Density of GeBi2Te2S2 (Imm2) as a function of pressure

Calculations with vdW-DF-cx, carried out in SIESTA 5.4.2, are used to find the pressure that brings the density of GeBi2Te2S2 (Imm2) to 6.7 g/cm³, within 0.1 g/cm³. Runs exist for 0, 2, 4 and 6 GPa only.

The first run, at 0 GPa, gives 6.4 g/cm³.

It is known that pressure raises the density. With the current value too low, the next run uses 2 GPa and yields 6.7 g/cm³.

The search is complete after two runs, since the result lies within the tolerance.